Finding the share of Al replaced by In at which AlCuO2 (R-3m) reaches a target longitudinal speed of sound

To find the share of Al replaced by In that gives AlCuO2 (R-3m) a longitudinal speed of sound of 7.487 km/s (within 0.100 km/s), I ran a series of PBEsol calculations in VASP. Only the following settings can be run: 0, 33.3, 66.7 and 100 %.

Starting at 33.3 %, the calculation gives 6.629 km/s. That is too low, and from one run alone it is not clear which way to go, so a second run is made at 100 %. It gives 5.360 km/s. The direction was wrong. Going the other way, to 0 %, the result is 7.555 km/s. That counts as a match for the target, and the search is finished after three runs. Interpolated between the calculated points, the setting for exactly 7.487 km/s is roughly 2.4 %.